## Search among crystals of space group P3m1 that contain nitrogen for a given elastic constant C11

For 10 crystals of space group P3m1 that contain nitrogen, the aim is to find one with an elastic constant C11 of 128.23 GPa (tolerance 10.00 GPa). The elastic constant C11 was obtained one candidate at a time, using PBEsol in VASP.

From earlier calculations, formation energy is available for every candidate and is given in the table below.

\begin{tabular}{lr}
\hline
candidate & formation energy (eV/atom) \\
\hline
TaNb2CN2 & -1.027 \\
Ga3As2N & -0.119 \\
AlGaIn4N6 & -0.292 \\
ZrHf2C2N & -1.376 \\
AlIn3N4 & -0.317 \\
GaIn2N3 & -0.154 \\
InBAsN & -0.097 \\
GaInN2 & -0.252 \\
TaNbN & -0.972 \\
AlGaB2N4 & -0.837 \\
\hline
\end{tabular}

For crystals of space group P3m1 that contain nitrogen, earlier results show that a higher formation energy mostly goes with a lower elastic constant C11. This was used to guide the choice.

The search begins with GaInN2. Its elastic constant C11 comes out as 248.11 GPa. Too high a value is obtained, so the search moves to a higher formation energy. Ga3As2N, at -0.119 eV/atom, gives 128.90 GPa. This crystal meets the tolerance and is the one that was looked for.